Among 10 bismuth-doped crystals, I look for one with a change in volume per atom of 1.9 %, allowing 0.2 % either way. Each candidate is calculated separately with r2SCAN in the unnamed plane-wave code.

From earlier calculations I already know the distance to the site's neighbours of each candidate:

```
candidate	crystal structure	defect	mean distance to neighbours (Å)
CdSnAs2	P-4m2	Bi-doped, cell of 32 atoms	2.8794
CrReO4	P-43m	Bi-doped, cell of 48 atoms	2.4141
NiSi2	fluorite	Bi-doped, cell of 24 atoms	2.5191
Mg2Cd2Te3Se	C2	Bi-doped, cell of 32 atoms	3.1035
WMoSi4C6	P3m1	Bi-doped, cell of 48 atoms	2.2058
BaYAgTe3	Cmcm	Bi-doped, cell of 36 atoms	3.0565
TiTaNb2N4	P3m1	Bi-doped, cell of 32 atoms	2.3937
ZrSiO4	I4_1/amd	Bi-doped, cell of 48 atoms	2.0310
SiGe2Sn3N8	Pm	Bi-doped, cell of 42 atoms	2.1820
Sn3Pb3Se5S	P3m1	Bi-doped, cell of 48 atoms	2.9410
```

Earlier results on bismuth-doped crystals link a larger distance to the site's neighbours to a smaller change in volume per atom in most cases, and I rely on that when picking candidates.

First I calculate Bi-doped CrReO4, which gives 2.2 %. That is too high, so I turn to a crystal with a larger distance to the site's neighbours: Bi-doped NiSi2, whose distance to the site's neighbours is 2.5191 Å. It gives 6.2 %. With Bi-doped NiSi2 the value moved the wrong way, which shows that the distance to the site's neighbours is not the only thing that matters. The search goes on. Since the value is too high, I choose a crystal with a larger distance to the site's neighbours, namely Bi-doped Mg2Cd2Te3Se at 3.1035 Å. Its result is 1.5 %. A straight line through the last two results puts the target at a distance to the site's neighbours of about 3.0538 Å. Of the crystals left, Bi-doped BaYAgTe3 comes nearest, with 3.0565 Å, and it gives -0.1 %. The rule of thumb fails for Bi-doped BaYAgTe3: its result lies further from the target. So the distance to the site's neighbours is only part of the picture, and I keep searching. To bring the value up, I go to a crystal with a smaller distance to the site's neighbours: Bi-doped CdSnAs2 (2.8794 Å). It gives 1.9 %. This is the crystal I was looking for, so the search ends here.